Screening crystals of three elements for a target minimum direct gap

To find a minimum direct gap of 0.8 eV, within 0.2 eV, among 10 crystals of three elements, we calculate the minimum direct gap of single candidates in turn, with r2SCAN in VASP 6.6.1. We start from values of mean nearest-neighbour distance that were already calculated for every candidate:

| candidate | mean nearest-neighbour distance (Å) |
|---|---|
| Mg3Cd2O5 (R-3m) | 2.1700 |
| CaCd2P2 (P-3m1) | 2.6964 |
| Ca2AuP (Heusler) | 3.0887 |
| YScO3 (R-3) | 2.1170 |
| NaBH4 (Cmcm) | 1.3902 |
| LuNiP (half-Heusler) | 2.5258 |
| CaTiN2 (I-42d) | 2.0478 |
| SnPbTe2 (R-3m) | 3.2111 |
| AuSbS2 (R3m) | 2.5219 |
| Zn4CdS5 (P3m1) | 2.3487 |

Among crystals of three elements, a larger mean nearest-neighbour distance has mostly gone together with a smaller minimum direct gap in earlier results, and this guides our choice. The search opens with YScO3. Its minimum direct gap is 5.1 eV. Too high, then, and so the next candidate should have a larger mean nearest-neighbour distance. We take Ca2AuP (3.0887 Å) and find 0.7 eV. The search is finished, since this crystal comes close enough to 0.8 eV. It took two runs.